Identification of a crystal with a specified minimum optical phonon frequency among crystals with the Heusler structure

The task was to find which of 9 crystals with the Heusler structure has a minimum optical phonon frequency of 135 cm⁻¹, within 4 cm⁻¹. The minimum optical phonon frequency was calculated for one candidate at a time with PET-OMat-S in UPET 0.3.1. Values of mean nearest-neighbour distance for all candidates, taken from previous calculations, were as follows.

```
candidate  mean nearest-neighbour distance (Å)
Mn2MoSi                                 2.5030
TiFe2Sn                                 2.6171
Cu2AgSn                                 2.7563
Ta2HgMo                                 2.8648
Ta2RuRe                                 2.7624
LiIn2Ru                                 2.8260
Li2SnPb                                 3.0445
CoAg2Pb                                 2.9160
TaCo2Ag                                 2.6130
```

Previous results for crystals with the Heusler structure had shown that a larger mean nearest-neighbour distance was mostly accompanied by a lower minimum optical phonon frequency, and the next pick was based on this.

The initial candidate, Ta2HgMo, yielded a minimum optical phonon frequency of 102 cm⁻¹. Since the value fell short of the target, Ta2RuRe was chosen for its smaller mean nearest-neighbour distance of 2.7624 Å. The result was 145 cm⁻¹. The value was above the target. LiIn2Ru followed, with a larger mean nearest-neighbour distance of 2.8260 Å, and yielded 135 cm⁻¹. This crystal fulfilled the target, 135 cm⁻¹, and the search ended after three runs.